Calculations with SevenNet-0 in SevenNet search 10 bromine-doped crystals for a substitution energy of -0.64 eV, within 0.08 eV. One candidate is calculated at a time.

Earlier calculations provide the distance to the site's neighbours of all candidates. They are collected in the table below.

```
candidate,crystal structure,defect,mean distance to neighbours (Å)
Mg2HgSeS2,P3m1,"Br-doped, cell of 24 atoms",2.89
SrS2,I4/mcm,"Br-doped, cell of 24 atoms",2.74
Zr2As3Se,P4mm,"Br-doped, cell of 24 atoms",2.94
PbO2,P4_2/mnm,"Br-doped, cell of 24 atoms",2.72
LaCl3,P6_3/m,"Br-doped, cell of 24 atoms",3.39
GaP,zinc blende,"Br-doped, cell of 32 atoms",2.76
Y2TaNbO8,C2,"Br-doped, cell of 24 atoms",2.65
Bi3SbTe3Se3,–,"Br-doped, sheet, cell of 20 atoms",3.09
MgZn4Te5,R3m,"Br-doped, cell of 30 atoms",2.87
Pb3SeS2,P-1,"Br-doped, cell of 36 atoms",3.26
```

For bromine-doped crystals, earlier results link a larger distance to the site's neighbours with a lower substitution energy in most cases. The choice of the next candidate followed this rule. The first candidate is Br-doped MgZn4Te5. Its substitution energy is -0.42 eV. The result is above the target. So the next candidate has a larger distance to the site's neighbours: Br-doped Mg2HgSeS2, at 2.89 Å. It gives -0.64 eV. This crystal is therefore the one sought.